Screening films that contain niobium for a target surface energy

The aim here is to find which of 13 films that contain niobium has a surface energy of 1.50 J/m² within 0.06 J/m², calculating the surface energy with PBE in VASP 6.6.1 for one candidate at a time.

The following table gathers the mean nearest-neighbour distance of the candidates, taken from earlier calculations.

| candidate | crystal structure | film | mean nearest-neighbour distance (Å) |
|---|---|---|---|
| Ta2NbSi6(001) | C222 | 13.2 Å | 2.5927 |
| NbNO(110) | I4_1md | 4.2 Å | 1.8775 |
| ZrNbN2(11-20) | P-6m2 | 6.1 Å | 2.0999 |
| NbWSi4(100) | C2/m | 8.0 Å | 2.5660 |
| TaNbP2(100) | Imm2 | 6.6 Å | 2.4818 |
| NbMo2(0001) | CdI2 type | 11.2 Å | 2.6503 |
| NbNiSi(110) | half-Heusler | 4.0 Å | 2.3825 |
| NbCo3(0001) | P6_3/mmc | 8.3 Å | 2.4773 |
| TaNbVC3(010) | Imm2 | 4.4 Å | 2.1014 |
| Nb2O5(100) | C2/m | 19.5 Å | 1.8650 |
| Nb2C(11-20) | CdI2 type | 6.3 Å | 2.1110 |
| Nb3CN2(001) | Immm | 9.5 Å | 2.1376 |
| Zr3NbC4(11-20) | R-3m | 4.9 Å | 2.2275 |

For films that contain niobium, previous results indicate that the surface energy is mostly higher when the mean nearest-neighbour distance is larger, and the search made use of this.

For NbMo2(0001), the first candidate, the calculated surface energy is 3.07 J/m². Being too high, the result leads to ZrNbN2(11-20), a candidate with a smaller mean nearest-neighbour distance of 2.0999 Å. Its calculation gives 2.26 J/m². Since the result lies above the target, the next candidate has a smaller mean nearest-neighbour distance. It is Nb2O5(100), at 1.8650 Å, and it gives 0.60 J/m². To raise the value, the search moves to a larger mean nearest-neighbour distance and takes NbNO(110) (1.8775 Å), which gives 1.49 J/m². After four runs, NbNO(110) is found to meet the target of 1.50 J/m², with 1.49 J/m².